Using GPAW 26.7.0 at the LDA level, we search for the biaxial strain in the (0001) plane that brings the volume per atom of GeO2 (P3_121) to 13.172 Å³ within 0.040 Å³. The accessible settings are limited to -1.2, 0, +1.2 and +2.4 %.

Starting from 0 %, the result is 12.910 Å³. The value so far is too low. Since stretching a crystal usually gives it more volume, the next run uses +1.2 % and gives 13.152 Å³. Agreement with the target of 13.172 Å³ is within the tolerance, which concludes the search after two runs.